We look for a band gap of 1.32 eV, within 0.20 eV, among 14 crystals of three elements. Each candidate gets its own PBE calculation in ABINIT. For guidance, here is the known mean atomic mass of each candidate:

\begin{tabular}{lrr}
\hline
candidate & structure & mean atomic mass (u) \\
\hline
Al5Ga3N8 & P-4 & 28.51 \\
HfAgSn & half-Heusler & 135.02 \\
Mg3N2O8 & P2\_1/c & 17.61 \\
GeSn3O8 & C2/m & 46.40 \\
K4SnO4 & P-1 & 37.68 \\
TiVSi4 & F222 & 35.19 \\
Ba2Si3C & R32 & 61.82 \\
LiNbO3 & C2/c & 29.57 \\
TiC2O6 & C222 & 18.65 \\
CsGeI3 & cubic perovskite & 117.25 \\
LiAsF6 & R-3 & 24.48 \\
Sc2SeO2 & I4/mmm & 40.18 \\
Hf5SnN8 & F-43m & 80.23 \\
ZrSi4C5 & R3m & 26.36 \\
\hline
\end{tabular}

The choice is guided by earlier results. For crystals of three elements, a higher mean atomic mass mostly means a smaller band gap. The first candidate is TiC2O6. Its band gap comes out at 2.75 eV. Above target. We move to a higher mean atomic mass and calculate GeSn3O8, at 46.40 u. This gives 0.61 eV. A linear estimate from the last two results points to a mean atomic mass of about 37.19 u. The closest candidate left is K4SnO4, with 37.68 u. Its result is 2.35 eV. The last two results, joined by a straight line, suggest a mean atomic mass of about 42.84 u. Next is Sc2SeO2, whose mean atomic mass of 40.18 u comes nearest. It gives 1.20 eV. Its result meets the target of 1.32 eV. This crystal is the answer.